Tuning the lattice parameter c of ZnSnSb2 (I-42d) by pressure

Which pressure gives ZnSnSb2 (I-42d) a lattice parameter c of 12.839 Å, within 0.010 Å? Runs with MACE-MPA-0 in MACE settle it. No setting other than 0, 1, 2 and 4 GPa can be run.

The run at 0 GPa comes first and returns 12.871 Å. So far the result is too high, and pressure usually shortens the lattice parameters. The search therefore moves to 2 GPa and obtains 12.766 Å. A linear estimate based on the last two runs gives about 0.6 GPa. The closest setting available is 1 GPa, with 12.813 Å. Neither 0 GPa nor 1 GPa, two neighbouring settings, gives a result within the tolerance, although 12.839 Å lies between their results. 1 GPa comes closest with 12.813 Å. The interpolated setting is about 0.6 GPa.

The table lists all runs described above in the order in which they were made.

<table>
<tr><th>pressure (GPa)</th><th>c (Å)</th></tr>
<tr><td>0</td><td>12.871</td></tr>
<tr><td>2</td><td>12.766</td></tr>
<tr><td>1</td><td>12.813</td></tr>
</table>